The runs below search 10 crystals of two elements for one with a mean nearest-neighbour distance of 2.62 Å, within 0.02 Å. Candidates are taken in turn, and each is calculated with PET-OMat-S in UPET. Before any calculation of the target property, the mean atomic mass of every candidate was already available, as listed below.

| candidate | structure | mean atomic mass (u) |
|---|---|---|
| ZrS | P4/nmm | 61.64 |
| CuPt3 | P-6m2 | 162.20 |
| Ti3O5 | C2/m | 27.95 |
| MnMo3 | R-3m | 85.70 |
| V3Re | P4/mmm | 84.76 |
| Si7C3 | I-4m2 | 23.26 |
| NiP2 | C2/c | 40.21 |
| CoRe3 | P6_3/mmc | 154.39 |
| TaZn3 | Cu3Au type | 94.27 |
| ReMo2 | Fmmm | 126.04 |

Among crystals of two elements, earlier results indicate that a higher mean atomic mass mostly goes with a larger mean nearest-neighbour distance, so the search was steered by the mean atomic mass of each candidate.

1. The search starts with TaZn3, whose mean nearest-neighbour distance comes out at 2.78 Å.
2. The result is too high. A crystal with a lower mean atomic mass is chosen next, namely V3Re, with 84.76 u, and the calculation gives 2.61 Å.

That result matches the target of 2.62 Å, so this crystal is the one that was sought.